**What thickness of a film with (11-20) faces gives WMo2C3 (P-6m2) the mean nearest-neighbour distance we are after**

You wanted to know what thickness of a film with (11-20) faces brings the mean nearest-neighbour distance of WMo2C3 (P-6m2) to 2.055 Å, give or take 0.002 Å. I ran LDA calculations in the unnamed plane-wave code to find out. Bear in mind that the only settings available for runs are 4.3, 5.8, 7.2 and 8.6 Å.

Starting at 5.8 Å, I obtained 2.070 Å. That is above the target. To see which way the value moves, a second run was needed, and at 4.3 Å it gave 2.055 Å. That falls within the tolerance, so no further runs were needed.